For TiPO4 (Cmcm), the biaxial strain in the (010) plane giving a density of 3.743 g/cm³ within 0.004 g/cm³ is sought by calculation (PBEsol, VASP). Only the following settings are open for runs: -1, -0.5, 0, +0.5 and +1 %.

Run 1, at 0 %, gives 3.722 g/cm³. So far the value is too low. The next run uses -0.5 %, chosen because stretching a crystal usually lowers its density. It gives 3.743 g/cm³. That meets the target 3.743 g/cm³ within tolerance. Search stopped after two runs.